Screening of crystals that contain gallium for a given formation energy

Which of 13 crystals that contain gallium has a formation energy of −0.967 eV/atom, within 0.050 eV/atom? Candidates are run in turn with PBEsol in VASP.

For each candidate, the mean nearest-neighbour distance from earlier calculations is as follows.

```json
[
  {"candidate": "Al3GaB2P6", "structure": "P31m", "mean nearest-neighbour distance (Å)": 2.13},
  {"candidate": "Gd2AlGaO6", "structure": "C2/m", "mean nearest-neighbour distance (Å)": 2.00},
  {"candidate": "GaAuAsP", "structure": "P3m1", "mean nearest-neighbour distance (Å)": 2.38},
  {"candidate": "AlGaAsP", "structure": "Cm", "mean nearest-neighbour distance (Å)": 2.39},
  {"candidate": "Al3Ga3AsP5", "structure": "Cm", "mean nearest-neighbour distance (Å)": 2.37},
  {"candidate": "Al3Ga3Sb5P", "structure": "Cm", "mean nearest-neighbour distance (Å)": 2.56},
  {"candidate": "Al3Ga2In5Sb6As4", "structure": "Pm", "mean nearest-neighbour distance (Å)": 2.61},
  {"candidate": "ScGa2InN4", "structure": "Imma", "mean nearest-neighbour distance (Å)": 2.16},
  {"candidate": "AlGa5Bi6", "structure": "P3m1", "mean nearest-neighbour distance (Å)": 2.74},
  {"candidate": "Ga2Ag2Se3S", "structure": "C2", "mean nearest-neighbour distance (Å)": 2.39},
  {"candidate": "AlGa3Sb2P2", "structure": "Pmm2", "mean nearest-neighbour distance (Å)": 2.46},
  {"candidate": "GaInAg2O4", "structure": "P-3m1", "mean nearest-neighbour distance (Å)": 2.07},
  {"candidate": "Al2GaN3", "structure": "I4/mmm", "mean nearest-neighbour distance (Å)": 2.03}
]
```

Among crystals that contain gallium, a larger mean nearest-neighbour distance has mostly gone with a higher formation energy in earlier results, and the search uses this to choose the next candidate. First candidate: ScGa2InN4. Calculated formation energy: −0.526 eV/atom. The result is too high. Al2GaN3, with a smaller mean nearest-neighbour distance (2.03 Å), follows and gives −0.980 eV/atom. The value agrees with −0.967 eV/atom within tolerance, which identifies this crystal as the one being searched for.